My goal was a minimum direct gap of 4.053 eV for CdCO3 (R-3c), within 0.020 eV, by adjusting the pressure. I did the calculations in VASP at the PBEsol level. Runs are possible only at 0, 3, 6 and 12 GPa.

My first run, at 0 GPa, gave 3.694 eV. The value from my first run was too low, and that run had used the last setting available in that direction. That left one side only, so I tried 3 GPa and got 3.806 eV. Following a straight line through the last two results, I expected the target near 9.6 GPa. So I tried 12 GPa, the nearest setting, and got 4.048 eV. This meets the target of 4.053 eV within the tolerance, and I ended the search after three runs.

Here is the full list of runs, in the order I ran them.

```
pressure (GPa)  minimum direct gap (eV)
0                                 3.694
3                                 3.806
12                                4.048
```